The lattice parameter b of Ta2MoO8 (Cmm2) as a function of pressure

The target is a lattice parameter b of 20.232 Å for Ta2MoO8 (Cmm2), within 0.020 Å. We calculate with r2SCAN in VASP to locate the pressure that gives it. Runs are available at 0, 5, 10 and 15 GPa and at no other setting.

The first run, at 5 GPa, gives 20.508 Å. With the value too high, the study turns to the side that the physics favours, because pressure usually shortens the lattice parameters. It runs 15 GPa and obtains 20.243 Å. The value is close enough to the target, so the search concludes after two runs.